On the strain along [1-100] under uniaxial stress required for a given volume per atom of MoN (NiAs type)

I searched for the strain along [1-100] under uniaxial stress that gives MoN (NiAs type) a volume per atom of 9.681 Å³, accepting a deviation of 0.009 Å³. All runs used PET-OMAD-S with UPET 0.3.1. Calculations can only be run at the following settings: -2, -1, 0, +1 and +2 %.

At +2 %, the calculation gives 9.859 Å³. At this point the result is too high. It is known that stretching a crystal usually gives it more volume, so the search moves to 0 %. This gives 9.777 Å³. Drawing a straight line through the two most recent points puts the target near -2.3 %, so the next run is at -2 %, the closest setting available, and it yields 9.683 Å³. This lies within the tolerance, so the search ends here.